Calculations with PBEsol+D3 in SIESTA serve to determine the strain along [110] under uniaxial stress at which Li3Sb (Fm-3m) reaches a mean nearest-neighbour distance of 2.7718 Å, within 0.0009 Å. The accessible settings are limited to -1.6, -0.8, 0, +0.8 and +1.6 %, and no intermediate values can be run.

Starting at +0.8 %, the result is 2.7816 Å.

Physically, stretching a crystal usually moves its atoms apart. The value so far being too high, the next run uses −0.8 % and produces 2.7721 Å.

The search is complete, since this value is within the tolerance.